Which of 9 films with (110) faces reaches an electron affinity of 1.5 eV, within 0.1 eV? Candidates are calculated one after another with PBE+D3(BJ) in Quantum ESPRESSO. Crystal structures were relaxed beforehand with PBE. The band gap of each candidate is known from earlier calculations and is listed below.

```
candidate,crystal structure,film,band gap (eV)
SiC(110),zinc blende,"6.2 Å, H-capped",2.461
MgO(110),rock salt,9.0 Å,2.042
RbNaHI(110),P4mm,9.2 Å,3.098
Na2Li4Te3(110),–,"8 Å, Li at the surface",2.050
CsI(110),CsCl type,16.5 Å,3.348
CdO(110),zinc blende,10.9 Å,0.466
Na2Ag4Te3(110),–,"8 Å, Ag at the surface",0.311
Mg2SO(110),P4/mmm,19.4 Å,3.063
Sn2H(110),–,"9 Å, H-capped, H at the surface",0.284
```

Earlier results for films with (110) faces show that those with a larger band gap mostly have a smaller electron affinity. This guides the choice of the next candidate.

The search starts with SiC(110): electron affinity is 2.7 eV. To bring the value down, CsI(110) (band gap 3.348 eV, so larger) is tried: 1.6 eV. This is close enough to 1.5 eV. The crystal sought has been found after two runs.